For InSb (zinc blende), which biaxial strain in the (110) plane gives an in-plane stress of -1.30 GPa within 0.10 GPa? Calculations with PBEsol in GPAW 26.7.0 decide. Restriction: the setting is limited to -1.6, -0.8, +0.8 and +1.6 %.

At +1.6 %, the first run gives 1.30 GPa. It is known that more stretching needs more tensile stress. With the value too high, the search moves to -0.8 %, which gives -0.67 GPa. The last two runs, joined by a straight line, put the target near -1.57 %. Run at -1.6 %, the closest available: -1.36 GPa. This is close enough to the target, and the search ends here after three runs.